# Search over biaxial strain in the (0001) plane for a target maximum zone-centre phonon frequency without LO shift in MoS2 (P6_3/mmc)

At which biaxial strain in the (0001) plane does the maximum zone-centre phonon frequency without LO shift of MoS2 (P6_3/mmc) come to 444.27 cm⁻¹, to within 0.90 cm⁻¹? Calculations with PET-MAD-S 1.6+D3(BJ) in UPET are used to answer this. Calculations are available only at the following settings: 0, +1.2, +2.4 and +3.6 %.

The first run, at +1.2 %, gives 438.42 cm⁻¹. This is below the target. Since a single run does not show which direction to take, a second run is made at +3.6 %. It gives 427.31 cm⁻¹. The straight line defined by the last two runs meets the target at approximately −0.1 %. The next run is therefore made at 0 %, the nearest available setting, giving 444.33 cm⁻¹. This is close enough to the target of 444.27 cm⁻¹ to satisfy the tolerance. The search therefore ends, having required three runs.